We calculate the lattice parameter a of H4CN2O (P2_12_12) with r2SCAN+D3(BJ) in the unnamed code at several values of the pressure, and stop when it reaches 3.454 Å within 0.020 Å. At present the workflow accepts just the settings 0, 0.5, 1 and 2 GPa.

The first result is 3.814 Å, at 0 GPa. The result so far is too high. Since pressure usually shortens the lattice parameters, the search moves to 0.5 GPa, which gives 3.662 Å. A linear estimate from the last two runs puts the target near 1.18 GPa. We run the nearest available setting, 1 GPa, and get 3.574 Å. The last two runs define a straight line that meets the target at roughly 1.68 GPa. We take 2 GPa, the nearest available setting, and obtain 3.455 Å. This lies within the tolerance, and the search closes after four runs.

For reference, the table below gives each run described so far, in the order of execution.

| pressure (GPa) | a (Å) |
|---|---|
| 0 | 3.814 |
| 0.5 | 3.662 |
| 1 | 3.574 |
| 2 | 3.455 |